Calculations with VASP at the AM05 level are applied to 10 crystals of space group I4/mmm, one at a time, to find a crystal whose density is 4.22 g/cm³ within 0.30 g/cm³.

Each candidate's mean atomic mass, known from the outset, is collected in the table that follows.

| candidate | mean atomic mass (u) |
|---|---|
| AuPt3 | 195.55 |
| Sn | 118.71 |
| Ti3Ru4 | 78.27 |
| CaCu2Si2 | 44.67 |
| NbNi2Si2 | 53.29 |
| Ba2SnO4 | 65.34 |
| KNi2Se2 | 62.89 |
| Sc2BC2 | 24.95 |
| Al3Cu | 36.12 |
| Pd | 106.42 |

Earlier results for crystals of space group I4/mmm show that those with a higher mean atomic mass mostly have a higher density, and this trend guided the choice of candidates.

The search starts with Sn, for which the calculation gives 7.55 g/cm³.

As the result exceeds the target, the search turns to a crystal with a lower mean atomic mass, namely Ti3Ru4 (78.27 u), and obtains 9.20 g/cm³.

The value for Ti3Ru4 departs from the target rather than approaching it, a reminder that the mean atomic mass is not the only factor involved. As the result exceeds the target, the search turns to a crystal with a lower mean atomic mass, namely Sc2BC2 (24.95 u), and obtains 3.59 g/cm³.

A straight line through the last two results puts the target at a mean atomic mass of about 30.94 u. Of the remaining candidates, Al3Cu comes nearest with 36.12 u, and it gives 4.07 g/cm³.

This crystal is therefore the one that was sought, and the search ended there.